**Searching crystals of space group F-43m that contain oxygen for a target band gap**

Here the question is which of 9 crystals of space group F-43m that contain oxygen gives a band gap of 5.4 eV. A deviation of 0.1 eV is allowed. The band gap is calculated candidate by candidate, using r2SCAN in Quantum ESPRESSO 7.5. The geometries were not relaxed in this step. They had been relaxed with PBE before.

The mean atomic mass is already available for all candidates. The table gives it.

| candidate | mean atomic mass (u) |
|---|---|
| ZnAl4CdO8 | 30 |
| HfSiO4 | 45 |
| CsClO4 | 39 |
| KSrLaWO6 | 55 |
| RbClO4 | 31 |
| KClO4 | 23 |
| BaSrLiReO6 | 51 |
| HfTiO4 | 48 |
| RbSrLaWO6 | 59 |

For crystals of space group F-43m that contain oxygen, earlier results link two properties. When the mean atomic mass is higher, the band gap is mostly smaller. The search follows this trend. Start with RbClO4. The calculation gives 5.7 eV. The result is above the target. A crystal with a higher mean atomic mass is needed. CsClO4 has a mean atomic mass of 39 u, and it gives 5.9 eV. Against the rule of thumb, CsClO4 moved the result away from the target. The mean atomic mass is not the only factor. The search continues. Since the value is too high, we choose HfTiO4, which has a higher mean atomic mass of 48 u. The calculation yields 4.5 eV. A straight line through the last two results puts the target at a mean atomic mass of about 42 u. Among the crystals left, HfSiO4 comes nearest, at 45 u. It gives 5.4 eV. This is the crystal we were looking for.